We have 11 crystals that contain hydrogen and want one with a Fermi velocity of 3.547 ×10⁵ m/s, allowing 0.200 ×10⁵ m/s. Calculations with PBE in Elk are made for one candidate at a time. Before these calculations, the structures were relaxed with a different method, PBEsol. Before any calculation, we already know the mean atomic mass of each candidate, as listed below.

```
candidate        mean atomic mass (u)
NiH (rock salt)                 29.85
TiMoH (Cm)                      48.27
TiH2 (I4/mmm)                   16.63
CoH (rock salt)                 29.97
VMoH (Cm)                       49.30
ZrMoH (Amm2)                    62.73
VH (rock salt)                  25.98
TiH2 (fluorite)                 16.63
PtH (rock salt)                 98.04
LuH2 (fluorite)                 59.00
MnMoH (P3m1)                    50.63
```

A useful guide comes from earlier results for crystals that contain hydrogen. Those with a higher mean atomic mass mostly have a higher Fermi velocity, so we pick candidates with this in mind.

Starting with LuH2, we obtain 7.226 ×10⁵ m/s. This is too high, so we turn to a crystal with a lower mean atomic mass: TiH2 (I4/mmm), whose mean atomic mass is 16.63 u. It gives 2.527 ×10⁵ m/s. The last two results, joined by a straight line, reach the target at a mean atomic mass of roughly 25.83 u. VH, with 25.98 u, is the nearest candidate left, and its result is 3.061 ×10⁵ m/s. A linear estimate from the last two results points to a mean atomic mass of about 34.49 u. Of those left, CoH is nearest at 29.97 u. It gives 3.588 ×10⁵ m/s. CoH meets the target with 3.588 ×10⁵ m/s, close enough to 3.547 ×10⁵ m/s, after four runs.